**Search for the pressure at which CuBiSeO (P4/nmm) reaches a given maximum zone-centre phonon frequency without LO shift**

Goal: a maximum zone-centre phonon frequency without LO shift of 482.2 cm⁻¹ for CuBiSeO (P4/nmm), within 6.0 cm⁻¹, by varying the pressure. All runs use PET-OMat-S+D3(BJ) in UPET 0.3.1. Only the settings 0, 4, 8 and 16 GPa are available for runs.

The search starts at 4 GPa with a result of 450.4 cm⁻¹.

The result lies below the target, and a single run gives no direction. The run at 16 GPa gives 494.9 cm⁻¹.

With the target between the results at 4 GPa and 16 GPa, the run at 8 GPa gives 466.9 cm⁻¹.

The results for 8 GPa and 16 GPa bracket 482.2 cm⁻¹, and no setting lies between them. Both miss the tolerance. 16 GPa is the closer, at 494.9 cm⁻¹. A straight line through the two results crosses the target at about 12.4 GPa.